Finding the pressure that gives Y2InCu3O6 (C2/m) the volume per atom we want

Our goal here is a volume per atom of 13.45 Å³ for Y2InCu3O6 (C2/m), within 0.06 Å³. We vary the pressure and calculate each setting with PET-MAD-S 1.6+D3(BJ) in UPET 0.3.1. We can only run calculations at 0, 4, 8 and 12 GPa, so those are the settings we have to work with.

The first run, at 0 GPa, gives 14.60 Å³. Right now we are too high. Here the physics helps: pressure lowers the volume per atom. That points us to 4 GPa, which gives 14.17 Å³. A straight line through the last two runs hits the target at about 10.7 GPa. The nearest setting we can use is 12 GPa, and it gives 13.47 Å³. This one lands close enough to 13.45 Å³, inside the tolerance, and the search ends.